The question is which of 12 crystals of space group P4/mmm has a formation energy of −3.3315 eV/atom, within 0.1000 eV/atom. The formation energy is calculated for one candidate at a time with r2SCAN in VASP.

Here is the mean nearest-neighbour distance for each candidate, taken from earlier calculations:

| candidate | mean nearest-neighbour distance (Å) |
|---|---|
| HfGeO4 | 2.1115 |
| FePd3 | 2.6595 |
| YSc2GaN4 | 2.1284 |
| La2MgTiO6 | 2.0751 |
| Ba4Zr5PbO15 | 2.2691 |
| Cd4Te2SeS | 2.9238 |
| Mg4SiGe | 2.7438 |
| ScAs2S4I | 2.5284 |
| Sr2ZrNbO6 | 2.2022 |
| LiLaTi2O6 | 2.0788 |
| GaInTe2 | 3.0333 |
| TiTaVAl5 | 2.7343 |

Earlier results for crystals of space group P4/mmm suggest that a larger mean nearest-neighbour distance usually goes with a higher formation energy, and we use that to guide the choice.

1. First up is Mg4SiGe, and its formation energy is −0.2768 eV/atom.
2. The value is above the target. A crystal with a smaller mean nearest-neighbour distance is needed, so I took LiLaTi2O6 (mean nearest-neighbour distance of 2.0788 Å), and it gives −3.3326 eV/atom.

This crystal matches the target within tolerance, which ends the search.